The biaxial strain in the (001) plane required for the density of Ba2HfSe2S2 (I4/mmm) to reach 5.90 g/cm³, within a tolerance of 0.02 g/cm³, is located by a series of SG4 runs in VASP 6.6.1. Only the settings -1.2, 0, +1.2 and +2.4 % were accessible to the calculations.

At 0 %, a value of 5.78 g/cm³ is obtained. -1.2 % was tried next, because the value so far was too low and stretching a crystal usually lowers its density. It gave 5.89 g/cm³. The tolerance is therefore satisfied, and the search was completed after two runs.